Using MACE-MPA-0 in MACE 0.3.16, the Debye temperature was calculated for one candidate at a time, to find which of 10 crystals of space group P2_1 reaches 301.89 K, within 10.00 K.

The table lists the volume per atom of the candidates, as obtained in earlier calculations.

| candidate | volume per atom (Å³) |
|---|---|
| NiRuGe2 | 13.68 |
| ZrNbNO3 | 11.82 |
| HfSi2GeO8 | 18.33 |
| HfNbNO3 | 11.60 |
| TiNbNO3 | 10.66 |
| SiGe4Sn | 24.60 |
| Ru2SiGe | 13.95 |
| Pd2TeSe3 | 21.61 |
| Al2CoPt | 13.48 |
| CsSbH2O4 | 18.71 |

Earlier data on crystals of space group P2_1 point the way here. Those with a larger volume per atom mostly show a lower Debye temperature.

The search begins with Al2CoPt, which gives 415.90 K. The result lies above the target. We therefore moved to a larger volume per atom and tried HfSi2GeO8 (18.33 Å³), which gives 292.16 K. That matches the target of 301.89 K, and the search ends with this crystal.